**Search among crystals that contain phosphorus for a target effective electron mass**

Which of 12 crystals that contain phosphorus has an effective electron mass of 0.33 mₑ, within 0.01 mₑ? The effective electron mass is calculated one candidate at a time with mBJ in VASP. The crystal structures were relaxed beforehand with r2SCAN.

The following table gives the minimum direct gap of every candidate. The values come from earlier calculations.

\begin{tabular}{lr}
\hline
candidate & minimum direct gap (eV) \\
\hline
Ga3As2P (Cmc2\_1) & 1.757 \\
Al8In2Sb5P5 (Cm) & 1.037 \\
Al8Sb6AsP (Amm2) & 1.385 \\
RbCdP (P4/nmm) & 1.623 \\
In3As2P (Cmc2\_1) & 0.928 \\
Li3PO4 (Pnma) & 9.001 \\
Mg3P2 (P-3m1) & 2.715 \\
KCdP (P4/nmm) & 1.822 \\
In3AsP2 (Pmm2) & 1.141 \\
CsCdP (P4/nmm) & 1.279 \\
Al2Ga2SbAs2P (Aem2) & 1.567 \\
Al4AsP3 (I-42m) & 2.330 \\
\hline
\end{tabular}

Earlier results for crystals that contain phosphorus show that those with a larger minimum direct gap mostly have a larger effective electron mass. This guides the choice.

1. The first candidate is CsCdP. Its effective electron mass comes out at 0.31 mₑ.
2. To bring the value up, a crystal with a larger minimum direct gap is chosen. This is Al2Ga2SbAs2P (1.567 eV), which gives 0.19 mₑ.
3. For Al2Ga2SbAs2P, the value moved the wrong way. The minimum direct gap is therefore not the only factor. The search goes on. To bring the value up, a crystal with a larger minimum direct gap is chosen. This is Mg3P2 (2.715 eV), which gives 0.37 mₑ.
4. A straight line through the last two results puts the target at a minimum direct gap of about 2.460 eV. Of those left, Al4AsP3 is nearest, with 2.330 eV. It gives 0.35 mₑ.
5. The value is above the target, so we pick a smaller minimum direct gap. Ga3As2P has 1.757 eV and gives 0.19 mₑ.
6. From a straight line through the last two points, the target lies near a minimum direct gap of 2.258 eV. We take KCdP, at 1.822 eV, and get 0.32 mₑ.

This crystal is the one that was looked for.